# Searching crystals of space group P-6m2 that contain nickel for a wanted Fermi velocity

The task is to find a crystal among 9 crystals of space group P-6m2 that contain nickel whose Fermi velocity is 2.3 ×10⁵ m/s. A deviation of 0.1 ×10⁵ m/s is allowed. We calculate one candidate after another with PBE in FLEUR. Before these calculations, all structures were relaxed with PBEsol. The table below lists the candidates with their known mean atomic mass.

```
candidate	mean atomic mass (u)
FeNiIr2	125
CoNi2Ru	69
MnNi3	58
Ni2SeS	57
CrNi3	57
Ni2SbBr	80
AlNi3	51
CoNi2Pd	71
Fe2CoNi	57
```

Among crystals of space group P-6m2 that contain nickel, a higher mean atomic mass mostly goes with a higher Fermi velocity. This is known from earlier results. It guides the choice of candidates. The first calculation is for Ni2SeS. It gives 3.8 ×10⁵ m/s. The last result is too high. We therefore try AlNi3, whose mean atomic mass of 51 u is lower. This gives 2.3 ×10⁵ m/s. The result is close enough to the target. This crystal is the answer.